# The elastic constant C44 of crystals of three elements and the selection of a candidate

Calculations with PET-OMAD-S in UPET 0.3.1 are used, one candidate at a time, to find which of 12 crystals of three elements has an elastic constant C44 of 131.14 GPa to within 6.00 GPa. For each candidate, the mean nearest-neighbour distance is already known from earlier calculations and is given in the following table.

| candidate | structure | mean nearest-neighbour distance (Å) |
|---|---|---|
| LuPd2Si2 | I4/mmm | 2.50 |
| TiTaMo2 | P4/mmm | 2.73 |
| IrAsSe | P2_13 | 2.46 |
| Ni2BrN | P-4m2 | 2.00 |
| VAlFe2 | Heusler | 2.44 |
| SrZrO3 | cubic perovskite | 2.23 |
| Na2InCl3 | P-3m1 | 2.87 |
| Ca2LiGe | F-43m | 3.10 |
| Al3PN2 | I-4m2 | 2.00 |
| Re3MoO12 | P4/mmm | 1.87 |
| InBN2 | I-42d | 1.75 |
| Al5GaN6 | P4/mmm | 2.02 |

Among crystals of three elements, a larger mean nearest-neighbour distance has mostly gone with a lower elastic constant C44 in earlier results, and the choice of candidates follows this.

For Al5GaN6, the first candidate, the elastic constant C44 comes out as 271.40 GPa. Next comes TiTaMo2, chosen for its larger mean nearest-neighbour distance of 2.73 Å because the last result was too high, and it yields 21.24 GPa. The last two results, joined by a straight line, point to a mean nearest-neighbour distance of about 2.42 Å. With 2.44 Å, VAlFe2 comes closest of the remaining candidates. Its result is 130.28 GPa. Since the result is close enough to the target of 131.14 GPa, this is the crystal sought, found after three runs.